For Ga4TeSe2S (P3m1), we look for the biaxial strain in the (0001) plane that brings the band gap to 0.476 eV, within 0.020 eV. Each run uses PBE+D3(BJ) in GPAW 26.7.0. The runs are limited to -3.6, -2.4, -1.2 and 0 %, and nothing in between.

We start at 0 % and get 0.618 eV. Starting at an end of the range, we get a value that is too high. That leaves one direction to search in. −1.2 % comes next and gives 0.590 eV.

Good direction, too short a step. We go further, to −2.4 %, and get 0.464 eV. We are within the tolerance now, so we can stop. In total it takes three runs.

Let's put every run in one table, in the order we made them.

\begin{tabular}{lr}
\hline
strain (\%) & band gap (eV) \\
\hline
0 & 0.618 \\
-1.2 & 0.590 \\
-2.4 & 0.464 \\
\hline
\end{tabular}